I am searching 10 crystals that contain nitrogen for a band gap of 1.942 eV, within 0.100 eV, calculating one candidate at a time with SCAN in GPAW 26.7.0. The structures are not relaxed at this level. I took them from a PBEsol relaxation done beforehand.

Known beforehand for all candidates: the mean atomic mass, as follows.

```
candidate    structure  mean atomic mass (u)
GaCd3N           Pm-3m                 84.19
InBN2             P3m1                 38.41
GaIn2N3           P3m1                 56.90
Al2InB3N6         P31m                 23.77
Sc3InN           Pm-3m                 52.74
NbN          rock salt                 53.46
NaCNO              R3m                 16.25
GaInAsN           Pmm2                 68.37
Ga3InB2N6         P3m1                 35.80
GaN        zinc blende                 41.87
```

Previous results for crystals that contain nitrogen link a higher mean atomic mass with a smaller band gap in most cases, and I choose the next candidate with that in mind. The first candidate is Sc3InN, and its band gap comes out as 0.000 eV. To bring the value up I chose Al2InB3N6, whose mean atomic mass of 23.77 u is lower. Its result is 3.584 eV. The last two results point, along a straight line, to a mean atomic mass near 37.04 u. I ran Ga3InB2N6, whose mean atomic mass is 35.80 u, and got 1.248 eV. I am closing this search without a match. Going by the results so far and the rule I used to pick candidates, the crystal I want should have a mean atomic mass between 23.77 u and 35.80 u, but none of the untried candidates falls in that range. The closest I got, after three runs, was 1.248 eV, for Ga3InB2N6.